The question here is at which pressure the lattice parameter a of TaPb2BiO6 (P4/mmm) reaches 4.1595 Å, within 0.0040 Å, and we answer it with r2SCAN calculations in VASP 6.6.1. Keep in mind, though, that runs are possible at 0, 2, 4, 6 and 8 GPa and nowhere in between.

First we try 0 GPa. That gives 4.2359 Å. What we have so far is too high. Physics helps here: pressure usually shortens the lattice parameters. Following that, the next setting is 2 GPa, and it gives 4.2141 Å.

Right direction, not enough distance, so we push on to 4 GPa, which gives 4.1941 Å. The linear estimate from the last two runs is about 7.5 GPa. We take 8 GPa, as close as we can get, which gives 4.1583 Å. That is close enough, and with four runs made the search is finished.